# Crystals of four elements with a desired effective electron mass

Using GPAW with PBEsol, we screen 10 crystals of four elements one by one for an effective electron mass of 0.178 mₑ within 0.006 mₑ. Structures were relaxed beforehand with r2SCAN.

From earlier calculations, the candidates have the following minimum direct gaps:

\begin{tabular}{lrr}
\hline
candidate & structure & minimum direct gap (eV) \\
\hline
Mg5Zn3Se4S4 & Cm & 1.784 \\
MgCd3Te2Se2 & P3m1 & 0.432 \\
CaMg2CdTe4 & Cm & 1.680 \\
CaMg2CdS4 & Cm & 2.433 \\
CaMg2CdSe4 & Cm & 1.838 \\
ScTaPb2O6 & Pmm2 & 2.650 \\
CaMg2CdO4 & Cm & 1.865 \\
Sc2Cd3SnO8 & Cm & 1.167 \\
YAlGa2N4 & I-4 & 2.505 \\
Li2CdSnS4 & Pmn2\_1 & 1.937 \\
\hline
\end{tabular}

The choice is guided by earlier results for crystals of four elements: those with a larger minimum direct gap mostly have a larger effective electron mass.

First, YAlGa2N4 is calculated: 0.252 mₑ. Since the value lies above the target, we turn to CaMg2CdSe4, whose minimum direct gap is smaller at 1.838 eV. It gives 0.178 mₑ. This crystal is the one sought, and the search ends.